Sought is a crystal among 12 crystals of three elements whose longitudinal speed of sound is 3.5 km/s (within 0.1 km/s). Candidates are calculated one after the other with PBEsol, using VASP.

From earlier calculations, the following values of volume per atom are available for the candidates:

```
candidate   structure  volume per atom (Å³)
Ta2Co5Ir         Amm2                  12.2
Na6SO5             P3                  13.9
TaCu3S4         P-43m                  20.1
Y3AgIr2         P-3m1                  20.3
CdSnSb2         I-42d                  34.3
AgPdSn2         P-3m1                  21.0
Y3ScB8         P6/mmm                  11.4
NbAsP              Cm                  16.7
TaNbP2           Pmm2                  15.5
SbNO       I2_12_12_1                  19.9
Al3InAs4        P-43m                  24.1
La2ZnSi          Amm2                  25.3
```

For crystals of three elements, earlier results indicate that the longitudinal speed of sound is mostly lower when the volume per atom is larger. This trend was applied when selecting candidates.

A first calculation for TaCu3S4 yields 4.0 km/s.

Since the value is too high, a larger volume per atom is looked for. AgPdSn2 (21.0 Å³) is chosen and gives 3.7 km/s.

Too high a value is found, so the search moves to a larger volume per atom. For Al3InAs4, with 24.1 Å³, 5.2 km/s is obtained.

The result for Al3InAs4 moved away from the target, against the rule of thumb, so the volume per atom is not all that counts. The search is continued. Since the value is too high, a larger volume per atom is looked for. CdSnSb2 (34.3 Å³) is chosen and gives 3.4 km/s.

This crystal is therefore the one that was sought, and the search ends after four runs.